To find at which shear strain between [0001] and [1-100] the mean nearest-neighbour distance of Sn3SeS2 (P-3m1) comes to 2.86 Å, within 0.01 Å, we ran calculations with PBE in GPAW. Only the settings 0, +1.8, +3.6 and +5.4 % can be used for the calculations.

We start at +1.8 %, which gives 2.92 Å.

The result is too high. To see which way to move, a second run is made at +5.4 %, giving 2.86 Å.

This meets the tolerance, and no further runs are needed.